# Which of the crystals of space group Im-3m has the wanted volume per atom?

Our goal is a volume per atom of 32.6 Å³, within 1.0 Å³, among 13 crystals of space group Im-3m. We compute the volume per atom of one candidate after another with PBE in the unnamed plane-wave code.

We already know the mean atomic mass of every candidate, as the table shows.

| candidate | mean atomic mass (u) |
|---|---|
| CaB3F4 | 18.6 |
| Mg7Se | 31.1 |
| HgSi4 | 62.6 |
| CsI3 | 128.4 |
| Cs3N | 103.2 |
| InSb4 | 120.4 |
| SiO3 | 19.0 |
| Mg3TiB4 | 20.5 |
| La3N | 107.7 |
| SrRe6 | 172.1 |
| GaSe3 | 76.7 |
| Ni3O | 48.0 |
| PdGe4 | 79.4 |

Earlier results on crystals of space group Im-3m point to a trend: where the mean atomic mass is higher, the volume per atom is mostly larger. This trend guides the choice.

The first candidate is HgSi4. It gives 22.2 Å³. That is too low, so we turn to a crystal with a higher mean atomic mass: La3N, with 107.7 u. It gives 24.7 Å³. The result falls short, so we pick CsI3, whose mean atomic mass is higher at 128.4 u. We obtain 51.3 Å³. Linear estimate: a mean atomic mass of about 113.8 u. Among the remaining crystals, InSb4 (120.4 u) comes nearest, and its result is 32.8 Å³. The result lies within the tolerance of the target, which makes this the crystal we seek.